**Looking through crystals of space group I4/mmm for a given maximum atomic spin moment**

Which of 8 crystals of space group I4/mmm has a maximum atomic spin moment of 2.83 μB, within 0.08 μB? To find out, the maximum atomic spin moment is calculated with WC in FLEUR for one candidate at a time. Before these calculations, the structures were relaxed with a different method, r2SCAN. Earlier calculations provide the density of states near the Fermi level of every candidate. These values are collected in the following table.

\begin{tabular}{lr}
\hline
candidate & DOS within 0.2 eV of the Fermi level (states/eV per atom) \\
\hline
KFe2As2 & 0.78 \\
LuMn2Si2 & 0.57 \\
CuF & 0.64 \\
Fe2NiPt5 & 1.05 \\
FeCo2Pd & 1.01 \\
MnCo5Ni2 & 1.19 \\
MnCo5Pt2 & 1.23 \\
MnCo5Pd2 & 1.08 \\
\hline
\end{tabular}

Earlier results for crystals of space group I4/mmm show that those with a higher density of states near the Fermi level mostly have a larger maximum atomic spin moment. We use this to guide the choice among the candidates.

1. For KFe2As2, the first candidate, the calculation yields 1.27 μB.
2. Too low. Following the rule of thumb, we move to a higher density of states near the Fermi level and calculate MnCo5Pd2 (1.08 states/eV per atom), which gives 3.21 μB.
3. Drawing a straight line through the last two results, we expect the target near a density of states near the Fermi level of 1.02 states/eV per atom. The closest remaining candidate is FeCo2Pd (1.01 states/eV per atom), which yields 2.79 μB.

This crystal therefore meets the target of 2.83 μB within the tolerance, and the search ends after three runs.